The question is at which pressure the minimum direct gap of ZrHf2TiO8 (Pmm2) reaches 2.36 eV, within 0.01 eV. We answer it with PBE calculations in VASP. Each run must use one of the settings 0, 5, 10 and 15 GPa. Other settings are not available.

Run 1 is made at 0 GPa. Result: 2.29 eV. We started at the edge of the range of settings, and the value obtained there falls short of the target. This leaves only one side open. The second step therefore takes 5 GPa, and the calculation returns 2.32 eV. A straight line through the two latest points gives about 11.7 GPa. We run the nearest available setting, 10 GPa, and get 2.35 eV. Since this value is within the tolerance, we stop here, after three runs.